We used VASP with PBE to work out which biaxial strain in the (100) plane gave Ta3WC2N2 (Cm) a volume per atom of 10.881 Å³, allowing 0.040 Å³ either way. Only the settings -2.4, -1.2, 0, +1.2 and +2.4 % are admissible for the calculations.

The first run, at 0 %, gave 11.011 Å³. At this point the value was too high. We knew that stretching a crystal usually gives it more volume, so we moved to -1.2 %, which gave 10.792 Å³. The target, 10.881 Å³, fell between the results for -1.2 % and 0 %, two settings right next to each other. Neither result was close enough, so the search stopped there. The best we had was -1.2 %, at 10.792 Å³. Interpolating linearly, we estimated that the target lay at about -0.7 %.